We want to find the thickness of a film with (11-20) faces at which TiS (WC type) has a work function of 4.005 eV, give or take 0.006 eV. To find it, we run LDA in GPAW with local orbitals. The set of possible runs is limited to 6.4, 8, 9.6 and 11.2 Å.

At 11.2 Å, the first calculation comes out at 3.892 eV. So the opening run was at the edge of the range, and it gave too low a value. There is no room to go further out, which means every remaining candidate is on one side. We take 9.6 Å next and get 3.908 eV. Right direction, not far enough. So we continue to 8 Å and get 3.931 eV. That step went the right way, but not far enough, so we go further, to 6.4 Å. It gives 4.008 eV. This is close enough to the target of 4.005 eV, and we can stop.